This report tracks a search: we vary the strain along [010] under uniaxial stress for MgZnSiO4 (C2/m) until its mean nearest-neighbour distance reaches 1.7859 Å within 0.0005 Å, calculating with CHGNet 0.3.0 in the chgnet package. At present the workflow accepts just the settings -3, -2, -1 and 0 %.

Our first run uses 0 % and returns 1.7882 Å.

The result so far is too high. Since stretching a crystal usually moves its atoms apart, the search moves to −1 %, which gives 1.7860 Å. The search ends here: −1 % gives 1.7860 Å, which meets the target.